We look for a crystal among 13 sulfur-doped crystals whose gap between filled and empty levels is 3.43 eV, to within 0.20 eV. Candidates are calculated one by one with HSE06 in the unnamed plane-wave code. Earlier calculations provide the change in volume per atom for all candidates. They are collected here.

```
candidate,crystal structure,defect,change in volume (%)
Ba3SnO,Pm-3m,"S-doped, cell of 40 atoms",3.7
Ba2MgP2,Ibam,"S-doped, cell of 30 atoms",-0.8
Ba2ZrO4,I4/mmm,"S-doped, cell of 35 atoms",4.3
InAgSe2O8,C2/m,"S-doped, cell of 48 atoms",3.6
Sr3SiO,Pnma,"S-doped, cell of 40 atoms",4.2
LuVO4,I4_1/amd,"S-doped, cell of 36 atoms",3.1
Ba2LaRuO6,R-3,"S-doped, cell of 30 atoms",3.5
MgSiO3,Pnma,"S-doped, cell of 40 atoms",4.5
SrCa4O5,C2/m,"S-doped, cell of 30 atoms",4.4
CaMoO4,I4_1/a,"S-doped, cell of 24 atoms",6.4
LiH3C3N3ClO3,R3m,"S-doped, cell of 56 atoms",1.9
Al4CdP4Se,R3m,"S-doped, cell of 40 atoms",-0.6
BaAl2O4,P6_322,"S-doped, cell of 42 atoms",4.5
```

Earlier results for sulfur-doped crystals show that those with a larger change in volume per atom mostly have a larger gap between filled and empty levels. This guides the choice of the next candidate.

1. For the first candidate, S-doped MgSiO3, the gap between filled and empty levels comes out as 6.01 eV.
2. The value is too high, which points to a smaller change in volume per atom. The next choice, S-doped LiH3C3N3ClO3 at 1.9 %, yields 2.02 eV.
3. Drawing a straight line through the last two results, we expect the target near a change in volume per atom of 2.8 %. S-doped LuVO4, with 3.1 %, is the nearest remaining candidate and gives 3.51 eV.

That matches the target of 3.43 eV, so this crystal is the one sought.